At which biaxial strain in the (0001) plane does the density of Zn4S3O (P3m1) come to 4.56 g/cm³, to within 0.01 g/cm³? Calculations with PBEsol in Quantum ESPRESSO 7.5 are used to find out. Only the settings -2, -1, 0, +1 and +2 % can be run.

At 0 %, the calculated value is 4.50 g/cm³.

Given that the present value is too low and that stretching a crystal usually lowers its density, the appropriate next setting is -2 %. It gives 4.62 g/cm³.

The linear estimate is -1.0 %. The next run is therefore at -1 %, and it gives 4.56 g/cm³.

This is within the tolerance, and the search ends.